## A target shear modulus among crystals of space group Pm

The aim was to find, among 15 crystals of space group Pm, one whose shear modulus is 30 GPa to within 3 GPa, calculating candidates one after another with MACE-MPA-0 in MACE.

The table below lists the volume per atom of each candidate, as known from earlier calculations.

```
candidate     volume per atom (Å³)
Mg4TeSe2S                     27.9
ZrTi3Al3Ga                    16.8
MgZn5TeSe3S2                  24.0
Ba2SrPb3O9                    16.3
Si16Ge2SnPb                   22.3
La8Te3Se3N4                   27.3
Pt4SiGe3                      16.4
SiGeSn2                       28.2
Ti2Ta2CN                      13.2
Pd2Pt2SiGe3                   16.2
ZrHfCoP                       16.3
AlGaIn6P8                     25.2
MgGa2SnN4                     13.1
TiMoCN                         9.9
Si5Ge5Sn2                     23.9
```

The choice is guided by earlier results for crystals of space group Pm, in which a larger volume per atom mostly came with a lower shear modulus.

1. The first candidate is Pt4SiGe3, whose shear modulus comes out as 48 GPa.
2. The value is above the target, and the next candidate therefore has a larger volume per atom. For ZrTi3Al3Ga, with 16.8 Å³, the result is 65 GPa.
3. The outcome for ZrTi3Al3Ga runs against the rule of thumb, showing that the volume per atom does not account for everything. The search continued. Since the result is too high, we chose Si5Ge5Sn2, whose volume per atom is larger at 23.9 Å³, and obtained 34 GPa.
4. A linear estimate from the last two results points to a volume per atom of about 24.8 Å³. Among those left, AlGaIn6P8 (25.2 Å³) is closest, with a result of 31 GPa.

With this the target of 30 GPa is met within the tolerance, and this crystal is the answer.